**Finding the share of Pt replaced by Pd that gives YbPt5 (P6/mmm) a target longitudinal speed of sound**

Here we search for the share of Pt replaced by Pd that brings the longitudinal speed of sound of YbPt5 (P6/mmm) to 3.70 km/s within 0.02 km/s, using SevenNet-0 in SevenNet. The available settings are 20, 60, 80 and 100 %, and no others can be used for a run.

The first run, at 60 %, gives 3.94 km/s. That is too high, and from a single run we cannot tell which way to go. A second run at 80 % gives 3.98 km/s.

That moved us away from the target. The next run is at 20 %, on the other side, and gives 3.71 km/s. Since this lies within the tolerance, we stop here.